We ask at which biaxial strain in the (001) plane the mean nearest-neighbour distance of BaSrZrTiO6 (F-43m) reaches 2.153 Å, within 0.002 Å. We answer this with rigid-ion Morse calculations in LAMMPS 22 Jul 2025. Calculations are available only at -2.4, -1.6, -0.8 and 0 %.

We start at 0 %. This gives 2.164 Å. The current result is too high. It is known that stretching a crystal usually moves its atoms apart. This points to -0.8 %, which yields 2.152 Å.

The target, 2.153 Å, is thus met within the tolerance. In total the search took two runs. By interpolation, the setting for exactly 2.153 Å is about -0.733 %.